# A wanted formation energy among crystals that contain boron

The search covers 13 crystals that contain boron. Goal: a formation energy of -0.2655 eV/atom, within 0.0600 eV/atom. Each candidate is run separately with WC in Quantum ESPRESSO.

The mean nearest-neighbour distance of every candidate is known from earlier calculations and listed below.

\begin{tabular}{lrr}
\hline
candidate & structure & mean nearest-neighbour distance (Å) \\
\hline
GaBAsP & Pmm2 & 2.1394 \\
B2SbN & P-4m2 & 1.8656 \\
Sc2Ge2B & I4/mmm & 2.2347 \\
CoRuB2 & P2\_1/m & 2.0644 \\
Sc2BC2 & I4/mmm & 1.7745 \\
FeCoB2 & P2\_1/m & 1.9668 \\
GaBP2 & P3m1 & 2.0789 \\
B2AsN & P-4m2 & 1.7752 \\
BAs & rock salt & 2.2951 \\
BAs & NiAs type & 2.3102 \\
ScAl2B3N6 & P31m & 1.6555 \\
BAs & wurtzite & 2.0653 \\
BAs & zinc blende & 2.0708 \\
\hline
\end{tabular}

Among crystals that contain boron, those with a larger mean nearest-neighbour distance mostly have a higher formation energy, according to earlier results. The choice follows that.

1. The first candidate is Sc2Ge2B. Its formation energy comes out as -0.1413 eV/atom.
2. Too high. A crystal with a smaller mean nearest-neighbour distance comes next: GaBAsP, at 2.1394 Å. It gives -0.0785 eV/atom.
3. The result for GaBAsP moved away from the target, against the rule of thumb. Mean nearest-neighbour distance is not all that counts. To bring the value down, the next candidate has a smaller mean nearest-neighbour distance: BAs (zinc blende) (2.0708 Å). It returns -0.0146 eV/atom.
4. The rule of thumb fails for BAs (zinc blende), whose result drifted from the target. More than mean nearest-neighbour distance is at work. To bring the value down, the next candidate has a smaller mean nearest-neighbour distance: FeCoB2 (1.9668 Å). It returns -0.4042 eV/atom.
5. The last two points suggest, on a straight line, a mean nearest-neighbour distance of about 2.0038 Å. With 2.0644 Å, CoRuB2 is the closest remaining choice, giving -0.2775 eV/atom.

The search ends here, after five runs. This crystal is the one sought.